Calculations with PBE in VASP 6.6.1 are run on 9 crystals that contain germanium in turn. The aim is a formation energy of -0.3871 eV/atom. The tolerance is 0.0800 eV/atom. The following table lists the volume per atom of each candidate. These values come from earlier calculations.

| candidate | volume per atom (Å³) |
|---|---|
| Sc3CoSi2Ge (Pnma) | 16.9 |
| Ge3N4 (P31c) | 12.8 |
| CdRh2Ge2Pb (Cm) | 18.7 |
| Ba2MnGe3 (Fddd) | 28.0 |
| ZrZn4SiGeSnN8 (P1) | 12.5 |
| ZrSi4GeN8 (I-4) | 11.0 |
| GeSnSe4 (I-4) | 32.0 |
| SiGeO4 (P3) | 17.1 |
| HfGeO4 (Pmmm) | 11.4 |

In earlier results for crystals that contain germanium, the volume per atom and the formation energy mostly rise together. Candidates with a larger volume per atom are therefore expected to have a higher formation energy. This guides the choice.

The first calculation is for Ge3N4. The formation energy is -0.0432 eV/atom. This result is too high. The next candidate therefore has a smaller volume per atom. It is ZrSi4GeN8, with a volume per atom of 11.0 Å³. Its result is -0.8209 eV/atom. Fitting a straight line to the last two results gives a volume per atom of about 12.0 Å³. Of the candidates left, ZrZn4SiGeSnN8 is closest, with 12.5 Å³. It yields -0.4324 eV/atom. The sought crystal has been found. No further candidates are checked.